Target: a minimum direct gap of 0.49 eV for ZnCdTeSe (Pmm2), within 0.01 eV. To get there, the biaxial strain in the (001) plane is changed and each run is calculated in VASP 6.6.1 with LDA. Runs can be done only at -2, -1, 0, +1 and +2 %.

Run 1, at +2 %, yields 0.53 eV. Too high on the first run, which already used an extreme setting. The remaining choices all lie on one side. Trying +1 %: 0.51 eV. A straight line through the last two runs reaches the target at about 0.0 %. The nearest available setting is 0 %, which gives 0.49 eV. This meets the target of 0.49 eV. Search ends.